Finding the biaxial strain in the (001) plane at which ZrHf3O8 (Amm2) reaches a target minimum direct gap

The question: at which biaxial strain in the (001) plane does the minimum direct gap of ZrHf3O8 (Amm2) reach 4.47 eV, within 0.02 eV? We answer it with LDA calculations in Quantum ESPRESSO. The crystal structures were relaxed beforehand with PBE. Runs are possible only at -0.75, 0, +0.75 and +1.5 %.

Starting at 0 % gives 4.42 eV.

The result lies below the target. To see which way to move, we run at -0.75 %. The value there is 4.46 eV. Close enough. The search stops after two runs.